# Biaxial strain in the (0001) plane required for a given mean nearest-neighbour distance of TiSnSeS3 (P3m1)

The question is which biaxial strain in the (0001) plane gives TiSnSeS3 (P3m1) a mean nearest-neighbour distance of 2.489 Å, allowing 0.002 Å. It is settled by LDA calculations in CP2K. Of all possible settings, only -4.5, -3, -1.5 and 0 % are covered by calculations.

A first calculation at −1.5 % returns 2.476 Å.

Given that stretching a crystal usually moves its atoms apart, and that the present result is too low, the search continues with 0 %. The value there is 2.489 Å. With that, the result lies within the tolerance, and the search stops after two runs.